Setting the mean nearest-neighbour distance of ZnTe (zinc blende) by biaxial strain in the (111) plane

At which biaxial strain in the (111) plane does the mean nearest-neighbour distance of ZnTe (zinc blende) reach 2.6230 Å, within 0.0009 Å? Calculations with PET-OMat-S+D3(BJ) in UPET are used to find out. The available settings are limited to -1, 0, +1 and +2 %.

We start at 0 %, which gives 2.6360 Å. The current value is too high. It is known that stretching a crystal usually moves its atoms apart, so -1 % is the sensible next setting. It gives 2.6229 Å. This result is within tolerance, and the search is done.